The task is to locate the share of Hf replaced by Zr at which HfSi2 (Cmcm) reaches a lattice parameter a of 3.6564 Å, with a tolerance of 0.0010 Å. Calculations were done with PET-OMAD-S in UPET. Only the following settings can be checked: 0, 25, 50, 75 and 100 %.

Starting at 75 % yields 3.6678 Å.
Too high. With only one point the direction is unclear, so 50 % was tried next, giving 3.6629 Å.
Drawing a straight line through the last two results puts the target near 17 %. At 25 %, the nearest setting available, the result is 3.6582 Å.
The trend is right but the step was too small, so 0 % was tried next, giving 3.6531 Å.
For the neighbouring settings 0 % and 25 %, the results sit on either side of 3.6564 Å, but neither lies within tolerance. The search closes here without a match. Nearest is 25 % at 3.6582 Å, and linear interpolation suggests about 16 %.